At which strain along [11-20] under uniaxial stress does the uniaxial stress of MoTe2 (P6_3/mmc) reach 1.04 GPa, give or take 0.20 GPa? Calculations with vdW-DF-cx in SIESTA 5.4.2 can answer that. Runs are possible at -2, -1, +1 and +2 %, and at no other settings.

At +2 %, the first calculation comes out at 2.19 GPa. Physics gives a clear hint here, since more stretching needs more tensile stress. As the value so far is too high, the next step is -1 %, which yields -1.29 GPa.

A linear estimate from the last two runs points to about +1.0 %. The nearest setting we can use is +1 %, and it gives 1.08 GPa. That is within the tolerance, so the search ends here after three runs.

All of the runs mentioned so far are collected below, in the order they were done.

```
strain (%)  uniaxial stress (GPa)
2                            2.19
-1                          -1.29
1                            1.08
```